To find which of 8 crystals that contain rubidium has a minimum direct gap of 2.964 eV within 0.200 eV, we run PBEsol calculations in GPAW, one candidate at a time. The candidates and their known mean atomic mass are as follows.

```
candidate	structure	mean atomic mass (u)
Rb2CuAuO4	Amm2	62
Rb4PtSnBr12	P-3m1	90
CsRbAl2BrCl5	Imm2	53
RbZnBr3	P6_3/mmc	78
RbHSO4	P2_1/c	26
RbF	rock salt	52
CsRbSn2Pb2O7	P3	76
CsRbSnF6	P3m1	50
```

The choice is guided by earlier results for crystals that contain rubidium: those whose mean atomic mass is higher mostly have a minimum direct gap that is smaller.

1. Our first calculation, for Rb4PtSnBr12, yields 1.276 eV.
2. Too low, so a lower mean atomic mass is called for. The next choice is RbZnBr3, at 78 u, and it yields 3.110 eV.

So this crystal is the one sought, found in two runs.